At which biaxial strain in the (100) plane does the mean nearest-neighbour distance of Ti2Si3Ge (C2) reach 2.55 Å, within 0.01 Å? Calculations with PET-OMat-S in UPET 0.3.1 answer this. Only the values -2, -1, 0, +1 and +2 % can be sampled in the calculations.

At 0 %, the first run gives 2.57 Å. The last value was too high. It is known that stretching a crystal usually moves its atoms apart. This points to -2 % as the next setting. The run gave 2.53 Å. The last two runs, joined by a straight line, point to about -1.0 %. At -1 %, the nearest available setting, the result is 2.55 Å. The value is within the tolerance. No further runs are needed. The search took three runs.